### Matching a target substitution energy among tin-doped crystals

This search uses PBEsol in VASP to calculate the substitution energy of 13 tin-doped crystals, one at a time, until one comes to 1.27 eV within 0.20 eV. Each candidate's change in volume per atom is available from earlier work, summarised here:

<table>
<tr><th>candidate</th><th>crystal structure</th><th>defect</th><th>change in volume (%)</th></tr>
<tr><td>GaNO4</td><td>I-4</td><td>Sn-doped, cell of 24 atoms</td><td>5.20</td></tr>
<tr><td>GaInP2</td><td>Pm</td><td>Sn-doped, cell of 24 atoms</td><td>2.74</td></tr>
<tr><td>RuO2</td><td>P4_2/mnm</td><td>Sn-doped, cell of 24 atoms</td><td>2.52</td></tr>
<tr><td>Ir2SbAsS2</td><td>P2_1</td><td>Sn-doped, cell of 24 atoms</td><td>0.06</td></tr>
<tr><td>Na3AsS4</td><td>I-43m</td><td>Sn-doped, cell of 32 atoms</td><td>0.68</td></tr>
<tr><td>AlN</td><td>wurtzite</td><td>Sn-doped, cell of 48 atoms</td><td>2.31</td></tr>
<tr><td>Ti4Al2CN</td><td>P-3m1</td><td>Sn-doped, cell of 32 atoms</td><td>0.76</td></tr>
<tr><td>WSiGe</td><td>I4mm</td><td>Sn-doped, cell of 27 atoms</td><td>1.78</td></tr>
<tr><td>Rh</td><td>fcc</td><td>Sn-doped, cell of 27 atoms</td><td>1.51</td></tr>
<tr><td>Ti3AlCo4</td><td>Im-3m</td><td>Sn-doped, cell of 32 atoms</td><td>1.66</td></tr>
<tr><td>AlInCdO4</td><td>R3m</td><td>Sn-doped, +1.5% biaxial strain in the (0001) plane, cell of 28 atoms</td><td>0.59</td></tr>
<tr><td>Cr3Si</td><td>Pm-3n</td><td>Sn-doped, cell of 32 atoms</td><td>2.44</td></tr>
<tr><td>GaAlN2</td><td>Pmn2_1</td><td>Sn-doped, cell of 32 atoms</td><td>2.88</td></tr>
</table>

For tin-doped crystals, earlier data suggest the change in volume per atom and the substitution energy mostly rise together: a larger change in volume per atom usually means a higher substitution energy. This steers the search. Candidate one is Sn-doped Na3AsS4, and it gives 0.36 eV. Below target. Next is Sn-doped Rh, chosen for its larger change in volume per atom (1.51 %), and it gives -0.59 eV. Against the rule of thumb, Sn-doped Rh took the result further from the target. Clearly change in volume per atom is not the whole story, and we continue. Since the value falls short, we turn to Sn-doped GaAlN2, with a larger change in volume per atom of 2.88 %. The result is 3.27 eV. By a straight line through the two latest points, the target corresponds to a change in volume per atom of about 2.17 %. We pick Sn-doped AlN, at 2.31 %, and get 5.46 eV. Contrary to the rule of thumb, Sn-doped AlN moved the result away from the target. Other factors besides change in volume per atom are at work, so the search continues. To bring the value down, a crystal with a smaller change in volume per atom is needed. Sn-doped Ti3AlCo4, with a change in volume per atom of 1.66 %, gives 1.14 eV. This crystal meets the target, so the search is done.